Searching among crystals that contain titanium for a chosen formation energy

Calculations with PBE, run in GPAW 26.7.0, are used here to find which of 14 crystals that contain titanium has a formation energy of -0.7685 eV/atom, within a tolerance of 0.1000 eV/atom, testing one candidate at a time.

For each of the candidates, the mean nearest-neighbour distance is known from previous calculations:

| candidate | structure | mean nearest-neighbour distance (Å) |
|---|---|---|
| TiFeSb | half-Heusler | 2.58 |
| TiTa2Si6 | C222 | 2.58 |
| TiWC2 | P-4m2 | 2.02 |
| HfTiWN3 | P3m1 | 2.18 |
| Ti4Ni3P8 | P-4m2 | 2.38 |
| PbTiO3 | I4/mcm | 2.13 |
| Ti3NbN4 | P4/mmm | 2.12 |
| SrCaZrTiO6 | F-43m | 2.15 |
| BaSrTi2O6 | P4/mmm | 2.15 |
| TiTa2Al | P4/mmm | 2.82 |
| Ti2NbVSi8 | C222 | 2.52 |
| HfTiO4 | C2/m | 1.96 |
| KTiAsCl2 | P-6m2 | 2.60 |
| Ti2TaAl11Ni2 | P4mm | 2.70 |

Previous results for crystals that contain titanium point to a pattern. Those with a larger mean nearest-neighbour distance tend to have a higher formation energy, and this pattern steers the search.

The first candidate is TiTa2Al, whose formation energy comes out at -0.0577 eV/atom. This is too high, so the next candidate should have a smaller mean nearest-neighbour distance: Ti2TaAl11Ni2, with 2.70 Å. It gives -0.3463 eV/atom. A straight line through the last two results puts the target at a mean nearest-neighbour distance of about 2.52 Å. Of the candidates left, Ti2NbVSi8 comes nearest (2.52 Å), and it gives -0.5266 eV/atom. A linear estimate from the two latest results suggests a mean nearest-neighbour distance of roughly 2.28 Å. Among those not yet tried, HfTiWN3 is nearest, with 2.18 Å. Its result is -1.0503 eV/atom. Joining the last two results with a straight line points to a mean nearest-neighbour distance near 2.36 Å. The closest remaining candidate is Ti4Ni3P8, at 2.38 Å, which yields -0.8129 eV/atom. This result is within the tolerance, and so this crystal is the answer to the search.